Search over shear strain between [100] and [010] for Ta2O5 (Cmmm). Target minimum direct gap: 2.76 eV within 0.01 eV. Each run is an LDA calculation in GPAW. Geometry relaxation was done separately, using PBEsol. The choice is limited to 0, +1.8, +3.6 and +5.4 %. Runs at other settings are not possible.

First setting 0 %. The value comes out as 2.72 eV.
Run one was at an extreme setting. The value was below the target. Only one direction is left to search. +1.8 % was tried next. Result: 2.76 eV.
This is within the tolerance. The search ends here.